Using VASP with PBE+D3(BJ), we looked for the biaxial strain in the (0001) plane at which Mo2TeSe3 (P3m1) attains a mean nearest-neighbour distance of 2.5674 Å, accepting results within 0.0010 Å. Runs are available at -1.6, -0.8, 0, +0.8 and +1.6 % and at no other settings.

Our first calculation was done at +1.6 %. It yields 2.5733 Å. The value so far is too high. Since stretching a crystal usually moves its atoms apart, the next run moved to +0.8 %, which gave 2.5677 Å. This is close enough to 2.5674 Å to satisfy the tolerance, and the search stops at this point.